I looked for a crystal among 13 crystals of space group Cmcm with a formation energy of -1.051 eV/atom within 0.080 eV/atom, calculating one candidate at a time with PBEsol in VASP 6.6.1. For each candidate, the mean nearest-neighbour distance is known from previous calculations:

```
candidate  mean nearest-neighbour distance (Å)
Mg3CdF8                                   2.01
LaMnSi2                                   2.54
AgBiTeCl2                                 2.78
NaNiF3                                    2.05
CsLiO                                     2.14
SrLaCuO4                                  2.09
NaNbO3                                    2.07
V3AsP2                                    2.38
Cr2WB3                                    1.98
YSc2In2N5                                 2.27
VPO4                                      1.61
MnGa6                                     2.50
Ta3As2P                                   2.55
```

For crystals of space group Cmcm, earlier results show a higher formation energy mostly in those with a larger mean nearest-neighbour distance. The search follows this. For Ta3As2P, the first candidate, the result is -0.648 eV/atom. The value is too high, so a smaller mean nearest-neighbour distance is needed. V3AsP2, at 2.38 Å, gives -0.776 eV/atom. A linear estimate through the last two results puts the mean nearest-neighbour distance at about 2.01 Å. The nearest remaining crystal, Mg3CdF8 at 2.01 Å, gives -3.191 eV/atom. The linear estimate from the last two results is a mean nearest-neighbour distance of about 2.34 Å. The closest remaining candidate is YSc2In2N5, at 2.27 Å, giving -1.091 eV/atom. That meets the target of -1.051 eV/atom, and the search stops after four runs.